**The band gap of crystals of space group C2/m and the search for a given value**

Which of 11 crystals of space group C2/m has a band gap of 3.9 eV, within 0.1 eV? To find out, I calculated the band gap of the candidates one at a time with PBEsol in ABINIT.

For all candidates the mean atomic mass was already available, as follows:

```json
[
  {"candidate": "BaSnP2O8", "mean atomic mass (u)": 37.2},
  {"candidate": "Sr6Si2SO", "mean atomic mass (u)": 63.0},
  {"candidate": "Ba2TaBiO6", "mean atomic mass (u)": 76.1},
  {"candidate": "TiZnO3", "mean atomic mass (u)": 32.2},
  {"candidate": "K2MgHfO4", "mean atomic mass (u)": 43.1},
  {"candidate": "MgZnO2", "mean atomic mass (u)": 30.4},
  {"candidate": "Ta2O5", "mean atomic mass (u)": 63.1},
  {"candidate": "WMoSi4", "mean atomic mass (u)": 65.4},
  {"candidate": "Al5InN6", "mean atomic mass (u)": 27.8},
  {"candidate": "Au4Mo", "mean atomic mass (u)": 176.8},
  {"candidate": "WP2", "mean atomic mass (u)": 81.9}
]
```

Among crystals of space group C2/m, a higher mean atomic mass has mostly gone together with a smaller band gap in earlier results, and this guided the search. The first candidate was Ba2TaBiO6, for which the band gap came out as 2.4 eV. As the value was too low, I moved to BaSnP2O8, whose mean atomic mass of 37.2 u is lower. It gave 3.9 eV. The search can stop here, as this crystal matches the target value, 3.9 eV.